# Searching single layers that contain bromine for a crystal of given energy above the bulk

The task is to find which of 9 single layers that contain bromine reaches an energy above the bulk of 0.174 J/m² ±0.010 J/m². Candidates are run one by one with PET-MAD-S 1.6+D3(BJ) in UPET 0.3.1.

Here are the candidates with their mean nearest-neighbour distance, taken from earlier calculations:

```
candidate  mean nearest-neighbour distance (Å)
MoAsBr                                   2.559
Zn2PBr                                   2.354
As4P3Br3                                 2.477
TiBrN                                    2.198
Mg2SnBr6                                 2.712
InBr3                                    2.692
WAsBr                                    2.566
BiSbBr6                                  2.828
ZnGeBr6                                  2.516
```

For single layers that contain bromine, previous calculations show mean nearest-neighbour distance and energy above the bulk mostly moving in opposite directions: a larger mean nearest-neighbour distance, a lower energy above the bulk. The choice follows from that.

I started with InBr3. Its energy above the bulk comes out as 0.210 J/m².

Too high. A larger mean nearest-neighbour distance should help, so Mg2SnBr6 (2.712 Å) comes next and yields 0.180 J/m².

That is the one, so no further candidates need to be checked.